Goal: find the biaxial strain in the (100) plane at which Hf4Se7S (Cm) has a band gap of 0.289 eV, within 0.020 eV. We use PBE calculations in VASP. The crystal structures were relaxed with PBE+D3(BJ) before these calculations. The data set covers -2.4, 0, +1.2 and +2.4 % and no other settings.

The first run, at -2.4 %, gives 0.000 eV. The first run used a setting at one end of the range. Its result was too low. Only settings on one side are left. The next run uses +1.2 % and gives 0.354 eV.

The last two runs give a linear estimate of about +0.5 %. The next run is at 0 %, the nearest available setting. It gives 0.292 eV. This is close enough to 0.289 eV. The search is complete.